For CoPd3Te2Se2 (P3m1), the mean nearest-neighbour distance is to be brought to 2.643 Å within 0.001 Å by choosing the biaxial strain in the (0001) plane. Runs use PBE in VASP 6.6.1. Runs are possible only at -1.2, 0, +1.2 and +2.4 %.

Starting at 0 %, the value comes out at 2.652 Å. The value so far is too high. Since stretching a crystal usually moves its atoms apart, the next setting is −1.2 %, on the side this points to. It gives 2.643 Å. The result is within the tolerance. The search is complete after two runs.